Calculations with PET-MAD-S 1.6 in UPET are used to find the biaxial strain in the (001) plane at which the volume per atom of NbNO (I4_1md) equals 12.95 Å³ to within 0.02 Å³. No settings other than -1.5, 0, +1.5 and +3 % can be run.

A first run at 0 % gives a value of 13.07 Å³. Status: the value is too high. It is known that stretching a crystal usually gives it more volume. Setting -1.5 % lies on the side this indicates, and its result is 12.94 Å³. The search ends here, since the result is close enough to the target. Total: two runs.